One at a time, 14 crystals that contain gallium are calculated with HSE06@PBE in GPAW until one gives a minimum direct gap of 5.98 eV within 0.10 eV. Crystal structures were relaxed beforehand with PBEsol.

Known values of mean atomic mass for all candidates are given in the following table.

```
candidate  structure  mean atomic mass (u)
GaInB2N4        P3m1                    33
Al5GaSb6          Pm                    78
Ga2HgSe4         I-4                    94
GaAlN2        P4/mmm                    31
GaIn5P6        P-4m2                    69
AlGaO3           R-3                    29
Y2GaAsN4          Pm                    47
AlGa2N3       Cmc2_1                    35
Ga2HgTe4         I-4                   121
GaAlN2         I-42d                    31
Al2GaBN4        P3m1                    24
Al2GaInN4      I-42m                    37
GaBP2            R3m                    36
AlGa2N3           R3                    35
```

For crystals that contain gallium, earlier results show that a higher mean atomic mass mostly goes with a smaller minimum direct gap. This trend guides the choice of the next candidate.

We begin with GaBP2, obtaining 2.10 eV. Since the value is too low, AlGaO3 is tried next, having a lower mean atomic mass of 29 u. It yields 6.01 eV. This identifies the crystal sought, which concludes the search.